Among 11 sheets that contain germanium, the aim was to find one whose minimum direct gap is 2.44 eV, give or take 0.10 eV. Each candidate was calculated in turn with PBEsol, using Quantum ESPRESSO 7.5. For each candidate, the mean nearest-neighbour distance is known from earlier work, and I've listed it below.

| candidate | mean nearest-neighbour distance (Å) |
|---|---|
| GeSnBi4S8 | 2.720 |
| GeSb2S4 | 2.634 |
| CdGeCl6 | 2.351 |
| GeIBr | 2.860 |
| GeBi2Te3Se | 2.945 |
| Sc2Ge2S5 | 2.571 |
| GeSiO3 | 1.818 |
| GeSeS | 2.463 |
| TiGeO3 | 1.919 |
| Ge3Sb2O9 | 1.782 |
| HgGeCl6 | 2.356 |

Earlier results for sheets that contain germanium show that those with a larger mean nearest-neighbour distance mostly have a smaller minimum direct gap, and I used that to guide the choice.

I started with GeSb2S4, which came out at 0.42 eV. Since the result is below the target, I picked GeSiO3, whose mean nearest-neighbour distance is smaller, at 1.818 Å. It came out at 4.65 eV. Drawing a straight line through the two latest results gives about 2.244 Å for the mean nearest-neighbour distance. CdGeCl6, at 2.351 Å, is the nearest of the remaining crystals, and its result was 2.69 eV. A straight line through the last two results puts the target at a mean nearest-neighbour distance of about 2.419 Å. Of those left, GeSeS comes nearest with 2.463 Å, and it gave 0.69 eV. Fitting a straight line to the last two results gives a mean nearest-neighbour distance of 2.365 Å or so for the target. Among the rest, HgGeCl6 is closest at 2.356 Å, and its value came to 2.47 eV. So this is the crystal in question, and the search ended after five runs.